At which share of In replaced by Ga does the Young's modulus of ScIn3O6 (R3) reach 162.1 GPa, within 2.0 GPa? Calculations with SevenNet-0 in SevenNet answer this. The data set covers 0, 33.3, 66.7 and 100 % and no other settings.

Run 1 is at 33.3 %. The result is 157.7 GPa. This is below the target, and the direction is not yet known. The next run is at 0 % and gives 151.0 GPa. By a straight line through the last two points, the target lies at about 55 %. Nearest setting: 66.7 %. Result: 166.1 GPa. No available setting works. 33.3 % gives a result on one side of 162.1 GPa and 66.7 % on the other. They are neighbours. Both miss the tolerance. The nearest result is 166.1 GPa, from 66.7 %. Interpolating between the two gives about 51 %.